Target: a volume per atom of 28.7 Å³, within 1.0 Å³, among 15 crystals that contain bismuth. Each candidate is calculated in turn with PBE in GPAW. The candidates, with their known mean atomic mass:

| candidate | mean atomic mass (u) |
|---|---|
| Rb2AgBiCl6 (P4/mmm) | 70.0 |
| Ga2InBi2As (Cm) | 124.5 |
| Al3BiAs2O12 (C2) | 35.1 |
| AlBiAsP (P3m1) | 85.5 |
| Ba3SrBiSb (Pmmm) | 138.4 |
| LuBi (rock salt) | 192.0 |
| LiBi (P4/mmm) | 108.0 |
| Ca2TaBiO6 (I4/m) | 56.6 |
| PdPtBiSb (P3m1) | 158.1 |
| Na2Bi2SeS3 (Imm2) | 79.9 |
| Ag2Bi3 (P-3m1) | 168.5 |
| ZrCoBi (half-Heusler) | 119.7 |
| GeBiSbTe4 (I-4m2) | 130.5 |
| Ba3Ca2Bi3 (P-4m2) | 139.9 |
| AlFe2BiO6 (R3) | 44.4 |

The choice is guided by earlier results for crystals that contain bismuth: where the mean atomic mass is higher, the volume per atom is mostly larger as well. The search begins with ZrCoBi, at 20.0 Å³. This is too low, so a crystal with a higher mean atomic mass is next: Ag2Bi3, at 168.5 u. It gives 28.1 Å³. The result meets the target of 28.7 Å³ within tolerance, and the search ends with this crystal after two runs.